For Cs2PtBr6 (Fm-3m), which thickness of a film with (110) faces brings the electron affinity to 5.02 eV? We accept a result within 0.02 eV. Calculations are done with r2SCAN, using VASP 6.6.1. Only 3.8, 7.5, 11.3 and 15 Å can be used as settings.

We start at 7.5 Å. The result is 4.78 eV. Too low. With one point the direction is unclear. A second run at 11.3 Å gives 5.03 eV. That is close enough to 5.02 eV. We stop here.